## Setting the strain along [001] under uniaxial stress to match a wanted density for PbTiO3 (P4mm)

At what strain along [001] under uniaxial stress does PbTiO3 (P4mm) reach a density of 8.100 g/cm³, to within 0.007 g/cm³? To find out, we run revTPSS calculations in VASP 6.6.1 at several settings. The set of settings that can be run is fixed to -1.5, -0.75, 0, +0.75 and +1.5 %.

Our first setting is 0 %, which gives 8.037 g/cm³.
So far the value is too low, and stretching a crystal usually lowers its density. That points to −0.75 % as the next setting, and it gives 8.070 g/cm³.
A straight line through the last two runs reaches the target at about −1.43 %. The nearest available setting is −1.5 %, which gives 8.103 g/cm³.
This is within the tolerance of the target, so the search stops here.